We look for a minimum direct gap of 1.074 eV, within 0.050 eV, among 10 crystals that contain arsenic. The minimum direct gap is calculated with r2SCAN in the unnamed code, one candidate at a time. The geometry of each crystal was relaxed earlier, using PBEsol.

The table below gives the known mean atomic mass of each candidate.

| candidate | mean atomic mass (u) |
|---|---|
| AlGa4InAs2P4 (Cm) | 57.87 |
| AlGaIn2As3P (Cm) | 72.76 |
| Ga3In2As5 (I-4m2) | 81.34 |
| Ga5AsP4 (R3m) | 54.74 |
| Ba2CdAs2 (Cmc2_1) | 107.38 |
| AlGa5As3P3 (Cm) | 57.77 |
| In2AsP (R3m) | 83.88 |
| CsKAs2F12 (P-1) | 34.36 |
| Ga2AsP (I-42d) | 61.34 |
| Ba2PbAs2 (Cmc2_1) | 126.34 |

Earlier results for crystals that contain arsenic show that those with a higher mean atomic mass mostly have a smaller minimum direct gap. We use this to guide the choice. Our first calculation is for AlGa4InAs2P4. It gives 1.762 eV. We are above the target. So we look for a higher mean atomic mass. AlGaIn2As3P, at 72.76 u, gives 0.990 eV. From the last two results, a straight line points to a mean atomic mass of roughly 71.14 u. We take Ga2AsP, with 61.34 u, as the closest. It gives 1.692 eV. After three runs, the search stops here without a match. The results so far, read together with the rule that guided the search, put the wanted mean atomic mass between 61.34 u and 72.76 u. None of the untried candidates falls in that range. The closest result was for AlGaIn2As3P, at 0.990 eV.